Among 13 crystals that contain cadmium, one with a Young's modulus of 93 GPa is sought. The tolerance is 2 GPa. Candidates are calculated one after another with HSE06 in VASP. For each candidate, the mean nearest-neighbour distance is already known from previous calculations. The table collects these values.

| candidate | mean nearest-neighbour distance (Å) |
|---|---|
| CdSiP2 (I-42d) | 2.33 |
| AlCd2AgTe4 (I-42m) | 2.71 |
| CdSiSb2 (I-42d) | 2.65 |
| InCdPS (R3m) | 2.54 |
| Cd4TeSeS2 (I-4) | 2.61 |
| AlCdPS (R3m) | 2.37 |
| AlCd2AgS4 (I-42m) | 2.37 |
| CdGeP2 (I-42d) | 2.39 |
| MgCdSe2 (P-4m2) | 2.60 |
| CdSiAs2 (I-42d) | 2.43 |
| CdS (zinc blende) | 2.55 |
| In2CdSiAs4 (I-42m) | 2.47 |
| GaInCdSiAs4 (I-4) | 2.44 |

The choice of candidates is guided by earlier results. For crystals that contain cadmium, those with a larger mean nearest-neighbour distance mostly have a lower Young's modulus.

A first calculation for CdGeP2 yields a Young's modulus of 102 GPa. This is above the target. The next crystal is GaInCdSiAs4, whose mean nearest-neighbour distance of 2.44 Å is larger. It gives 94 GPa. The target of 93 GPa is reached within the tolerance. This crystal is the answer, found after two runs.